The question is at which biaxial strain in the (001) plane the volume per atom of Mn2Fe3Ni7 (Fmmm) reaches 10.772 Å³, within 0.010 Å³. It is answered by calculations with PBEsol in the unnamed plane-wave code. At settings other than -1, -0.5, 0, +0.5 and +1 %, no runs could be done.

Starting at 0 %, one obtains 10.841 Å³. It is known that stretching a crystal usually gives it more volume. With the current value too high, the search therefore moves to −1 %, where the result is 10.704 Å³. By a linear estimate based on the last two runs, the target lies at about −0.50 %. The next run is therefore at −0.5 %, with the result 10.772 Å³. This lies within the tolerance, and the search ends after three runs.